This entry determines the number of layers at which MoTe2 (P6_3/mmc) attains a band gap of 1.15 eV, within a tolerance of 0.02 eV. The calculations use LDA and were run in CP2K. The available settings are restricted to 1, 2, 3 and 4 layers, and no intermediate values can be computed.

The initial run is made at 4 layers. It gives 0.73 eV. The next run uses 2 layers and gives 0.91 eV. It was chosen because the first run, at a setting at one end of the range, had given a value that was too low, which left only settings on one side. Although the change moved toward the target, it fell short, so the search proceeds further, to 1 layer. The result there is 1.16 eV. The result is thus close enough to the target, and the search is complete after three runs.

All runs discussed in this entry are summarised in the table below, in chronological order.

```
layers	band gap (eV)
4	0.73
2	0.91
1	1.16
```